# Ge (diamond): share of Ge replaced by C required for a target linear thermal expansion coefficient at 300 K

For Ge (diamond), the share of Ge replaced by C giving a linear thermal expansion coefficient at 300 K of 0.9 ×10⁻⁶/K within 0.2 ×10⁻⁶/K is located with PBEsol calculations in VASP 6.6.1. Computations were restricted to 0, 37.5, 50, 87.5 and 100 %.

Starting at 0 %, the result is 6.0 ×10⁻⁶/K. With the first run at an end of the range and its value too high, the remaining candidates all lie on one side. 50 % comes next and yields 3.5 ×10⁻⁶/K. Right direction, but not far enough. The next run, at 100 %, gives 1.0 ×10⁻⁶/K. This is within tolerance of the target, and the search ends.